## Matching a target maximum zone-centre phonon frequency without LO shift within crystals of two elements

Using LDA in VASP 6.6.1, the maximum zone-centre phonon frequency without LO shift was computed candidate by candidate to find, among 9 crystals of two elements, one at 475.6 cm⁻¹ within 10.0 cm⁻¹. The following table lists the candidates together with their volume per atom, taken from earlier calculations.

| candidate | structure | volume per atom (Å³) |
|---|---|---|
| CeO2 | I4_1/amd | 17.35 |
| PbBi | R-3m | 32.20 |
| GaN | NiAs type | 9.39 |
| SiGe3 | Cmcm | 21.81 |
| ZnS | P6_3mc | 18.68 |
| GaAs | zinc blende | 22.08 |
| GeF2 | fluorite | 12.97 |
| Ag2H | CdI2 type | 11.65 |
| CuO | P4_2/mmc | 10.34 |

Among crystals of two elements, a larger volume per atom had mostly gone with a lower maximum zone-centre phonon frequency without LO shift in earlier results, and this was used to select the next candidate.

We began with GeF2, which gave 272.0 cm⁻¹.

The value lay below the target, and the search moved to a smaller volume per atom. The candidate GaN, with a volume per atom of 9.39 Å³, gave 614.5 cm⁻¹.

A linear estimate from the last two results indicated a volume per atom of about 10.84 Å³. The nearest remaining candidate, CuO (10.34 Å³), yielded 563.0 cm⁻¹.

As the result was too high, Ag2H followed, with a larger volume per atom of 11.65 Å³. It gave 472.9 cm⁻¹.

The target was met by Ag2H, at 472.9 cm⁻¹, after four runs.